## Picking out one of the crystals that contain scandium by its maximum zone-centre phonon frequency without LO shift

Goal: find a crystal among 12 crystals that contain scandium with a maximum zone-centre phonon frequency without LO shift of 613 cm⁻¹ ± 30 cm⁻¹. Each candidate gets its own MACE-MPA-0 run in MACE 0.3.16.

From earlier calculations, the volume per atom of each candidate is already known:

```
candidate,structure,volume per atom (Å³)
Li2ScTaRh4,R-3m,14.629
La2ScBiO6,Fm-3m,15.434
CaSc2SnO6,R3,12.859
Y6ScInN8,P2/m,14.162
ScCu2PS2,I4/mmm,18.354
MgSc2In2CdO8,Pm,13.775
LuScTa2O8,I-4m2,13.897
Sc3GaN,Pm-3m,16.814
Y2ScN3,P-3m1,13.708
Sr4ScNbSe8,C2/m,29.358
Sc2Si3N4O3,P-42_1m,11.405
ScS,rock salt,17.615
```

The choice leans on earlier results for crystals that contain scandium, where a larger volume per atom has mostly meant a lower maximum zone-centre phonon frequency without LO shift.

1. First candidate: Sr4ScNbSe8. Its maximum zone-centre phonon frequency without LO shift comes out at 276 cm⁻¹.
2. That's too low, so next is a crystal with a smaller volume per atom: ScCu2PS2, at 18.354 Å³. It gives 324 cm⁻¹.
3. Too low. Going to a smaller volume per atom, I picked Y2ScN3 (13.708 Å³), which gives 582 cm⁻¹.
4. The last two results, joined by a straight line, point to a volume per atom of about 13.150 Å³. Among the candidates left, CaSc2SnO6 is nearest, with 12.859 Å³, and gives 620 cm⁻¹.

This result fits, so this crystal is the answer and the search ends.